For Sn2SeS3 (Cm), we search for the share of S replaced by Te that brings the formation energy to -0.28 eV/atom, allowing a deviation of 0.02 eV/atom. All runs use PBE+D3(BJ) in VASP 6.6.1. Only the following settings are available for runs: 0, 33.3, 66.7 and 100 %.

At 66.7 %, the starting point, the result is -0.24 eV/atom. The first value lies above the target. To learn which way to move, we add a run at 100 %, giving -0.19 eV/atom.

The linear estimate from the last two runs is about 40 %. The nearest setting we can use is 33.3 %, and it yields -0.36 eV/atom. We are left with two neighbouring settings, 33.3 % and 66.7 %, whose results bracket the target of -0.28 eV/atom without either falling within the tolerance. The closer result belongs to 66.7 %: -0.24 eV/atom. A straight line through both results meets the target at about 56 %.